## Finding a crystal of chosen change in volume per atom among point defects in crystals that contain zirconium

This brief searches 13 point defects in crystals that contain zirconium for a change in volume per atom of -1.158 % within 0.100 %. Candidates are calculated one by one with rigid-ion Morse in LAMMPS.

The distance to the site's neighbours of each candidate, from earlier calculations, is listed below.

\begin{tabular}{lrrr}
\hline
candidate & crystal structure & defect & mean distance to neighbours (Å) \\
\hline
Sr2ZrTiO6 & I4/m & Ba-doped, cell of 30 atoms & 2.88 \\
Ba2ZrO4 & I4/mmm & Sr-doped, cell of 35 atoms & 2.87 \\
ZrSiO4 & I-4m2 & Ti-doped, −3.6\% biaxial strain in the (001) plane, cell of 30 atoms & 1.75 \\
SrZrO3 & Pnma & Ba-doped, cell of 40 atoms & 2.83 \\
Ba3ZrSn2O9 & P4/mmm & Sr-doped, cell of 30 atoms & 2.92 \\
Ba2ZrTiO6 & Fm-3m & Sr-doped, cell of 40 atoms & 2.87 \\
Ba2ZrSnO6 & Fm-3m & Ti-doped, cell of 40 atoms & 2.01 \\
Sr2ZrSnO6 & I4/m & Ba-doped, cell of 30 atoms & 2.85 \\
ZrO2 & rutile & Ge-doped, cell of 24 atoms & 1.96 \\
Mg2ZrO4 & Imma & Ti-doped, cell of 28 atoms & 1.97 \\
ZrSn3O8 & Immm & Ti-doped, cell of 24 atoms & 2.00 \\
ZrTiO4 & I-4m2 & Si-doped, cell of 30 atoms & 1.89 \\
BaZrO3 & cubic perovskite & Sr-doped, cell of 40 atoms & 2.95 \\
\hline
\end{tabular}

Earlier results for point defects in crystals that contain zirconium show that those with a larger distance to the site's neighbours mostly have a larger change in volume per atom, which guides the choice. First comes Ba-doped SrZrO3. Its change in volume per atom is 0.950 %. Above target. Next is Ti-doped Ba2ZrSnO6, whose distance to the site's neighbours is smaller, at 2.01 Å. It returns -1.135 %. The result is close enough to the target, and the search among crystals stops here.